Find the strain along [100] under uniaxial stress for which the density of states near the Fermi level of CoPtSi2 (Pmc2_1) equals 0.261 states/eV per atom, within 0.004 states/eV per atom. The calculations use PBE and run in VASP. The allowed settings are -2.4, -1.2, 0, +1.2 and +2.4 %. We cannot run a calculation at any other setting.

First, a run at 0 %. This gives 0.240 states/eV per atom.

We are too low, but one run cannot show the way. The next run is at +1.2 %. It gives 0.216 states/eV per atom.

A straight line through the last two runs reaches the target at about -1.1 %. The nearest setting available is -1.2 %. It gives 0.261 states/eV per atom.

The result lies within the tolerance. We are done after three runs.